## Finding the biaxial strain in the (0001) plane that gives WMo3S8 (P-6m2) a chosen effective hole mass

The target is an effective hole mass of 0.76 mₑ for WMo3S8 (P-6m2), with a tolerance of 0.01 mₑ. Runs with PBE+D3(BJ) in VASP are made at different values of the biaxial strain in the (0001) plane until it is met. Runs can be carried out at -2, -1, 0, +1 and +2 %, and at no other setting.

The initial run is made at 0 % and gives 0.72 mₑ. The value so far falls short of the target. To find the direction, a second run is made at −1 %, which gives 0.76 mₑ. This meets the target of 0.76 mₑ within the tolerance. Two runs were needed in total.